Using MACE-MPA-0+D3(BJ) in MACE, we calculate the maximum zone-centre phonon frequency without LO shift of 11 crystals of four elements one at a time until one reaches 430.72 cm⁻¹, within 30.00 cm⁻¹.

For reference, the table lists the mean nearest-neighbour distance of each candidate, taken from earlier calculations.

| candidate | mean nearest-neighbour distance (Å) |
|---|---|
| InCdAgSe3 (Cm) | 2.6055 |
| Al3Ga2Sb2As3 (Cm) | 2.4920 |
| Ba3ZrSn2O9 (Cmmm) | 2.2475 |
| Mg3Zn2CdS6 (P3m1) | 2.3916 |
| TiCd2SiO6 (Fm-3m) | 1.9647 |
| MnBi2Te2Se2 (R-3m) | 2.8522 |
| AlGaSeS (P3m1) | 2.3906 |
| K2LaAlTe4 (C2/m) | 3.0614 |
| ScTaSi2O8 (I-4m2) | 1.7100 |
| WMoTeS3 (Pmn2_1) | 2.4569 |
| ScGa2InO6 (P-3m1) | 1.9902 |

Within crystals of four elements, those with a larger mean nearest-neighbour distance have in earlier results mostly shown a lower maximum zone-centre phonon frequency without LO shift, so the mean nearest-neighbour distance serves as a guide when choosing among the candidates.

We start with TiCd2SiO6 and obtain a maximum zone-centre phonon frequency without LO shift of 868.95 cm⁻¹.

Since the result is above the target, we turn to a crystal with a larger mean nearest-neighbour distance, namely InCdAgSe3 (2.6055 Å). It gives 209.54 cm⁻¹.

Drawing a straight line through the last two results, we expect the target near a mean nearest-neighbour distance of 2.3906 Å. The closest remaining candidate is AlGaSeS (2.3906 Å), which yields 422.39 cm⁻¹.

That is the answer: AlGaSeS, with a value of 422.39 cm⁻¹, meets the target of 430.72 cm⁻¹, found after three runs.